# Search over biaxial strain in the (001) plane for a wanted band gap of SiGe3O8 (Immm)

What biaxial strain in the (001) plane brings the band gap of SiGe3O8 (Immm) to 4.79 eV, within 0.09 eV? This was settled by calculations with GLLB-SC, using GPAW. All structures used here had first been relaxed with PBEsol. Only -3, -1.5, 0, +1.5 and +3 % are available as settings for these runs.

A value of 4.34 eV was obtained from the first run, at 0 %.

Too low a value was obtained, and one run does not show which way to go. A second run at +3 % gave 3.44 eV.

A straight line through the last two results gives about −1.5 % for the target. The nearest available setting is −1.5 %, which gave 4.80 eV.

With this result the target of 4.79 eV is reached within the tolerance, and the search was ended after three runs.